Among 14 crystals that contain lead, a crystal with a minimum direct gap of 0.45 eV, within 0.10 eV, was sought. The minimum direct gap was calculated for one candidate at a time with rev-vdW-DF2 in VASP. All crystal structures were relaxed beforehand with r2SCAN. The mean atomic mass of each candidate, known beforehand, is listed below.

| candidate | mean atomic mass (u) |
|---|---|
| SrTi2PbO6 (I4mm) | 48.7 |
| Pb8TeSe7 (C2/m) | 146.1 |
| BaHf2PbO6 (P4/mmm) | 79.8 |
| PbS (rock salt) | 119.6 |
| ZnPbS2 (P3m1) | 84.2 |
| CdPbS2 (P3m1) | 95.9 |
| PbCl2 (Pnma) | 92.7 |
| HfPbO3 (cubic perovskite) | 86.7 |
| HgPbS2 (P3m1) | 118.0 |
| ZrHfPb2O6 (Pmm2) | 78.0 |
| CdPbSe2 (P6_3mc) | 119.4 |
| SrHf2PbO6 (P4/mmm) | 74.8 |
| Pb3TeSe2 (C2/c) | 151.2 |
| WPb3BrClO5 (Cmcm) | 91.0 |

Within crystals that contain lead, earlier results link a higher mean atomic mass to a smaller minimum direct gap in most cases. The candidates were chosen on this basis.

The first candidate is SrTi2PbO6, with a minimum direct gap of 2.00 eV. Since the value exceeds the target, ZnPbS2 was taken next because of its higher mean atomic mass of 84.2 u. The result is 1.58 eV. This is above the target, so a crystal with a higher mean atomic mass was chosen next: HgPbS2, whose mean atomic mass is 118.0 u. It gives 0.74 eV. A straight line through the last two points reaches the target at a mean atomic mass of about 129.7 u. Among the candidates not yet calculated, PbS (119.6 u) is closest and yields 0.40 eV. This crystal meets the criterion, and the search stops here.